Which of 10 crystals of space group P4/mmm has a density of states near the Fermi level of 0.22 states/eV per atom within 0.02 states/eV per atom? The density of states near the Fermi level is calculated with r2SCAN+SOC in the unnamed code, one candidate at a time. The structures had been relaxed with PBEsol before these calculations. The table gives the known mean atomic mass of each candidate.

```
candidate,mean atomic mass (u)
TiNbRu2,85.73
Hf3TaC4,95.56
Ta2RuW,161.70
ZrHf3C4,84.34
Hf3TiC4,78.92
TiTaRu2,107.74
TiRu2W,108.46
Zr2CN,52.12
TiRu2Mo,86.49
CdHgO2,86.25
```

Previous results for crystals of space group P4/mmm link a higher mean atomic mass mostly to a higher density of states near the Fermi level, and the choice is based on this. TiTaRu2 comes first and gives 0.70 states/eV per atom. A lower mean atomic mass should lower the result, so Zr2CN (52.12 u) is calculated next, giving 0.23 states/eV per atom. It is thus the crystal sought, identified after two runs.